The question is which pressure gives ZrHf2N2 (R3m) a density of 11.29 g/cm³, to within 0.03 g/cm³. I answered it with PET-OMat-S calculations in UPET 0.3.1. Runs are only available at 0, 2.5, 5 and 10 GPa.

The first run, at 0 GPa, gives 11.16 g/cm³.

The value is too low, and since pressure raises the density, the next run uses 5 GPa. It gives 11.45 g/cm³.

A straight line through the last two runs reaches the target at about 2.2 GPa. The nearest available setting is 2.5 GPa, which gives 11.31 g/cm³.

That is within the tolerance, so the search stops here.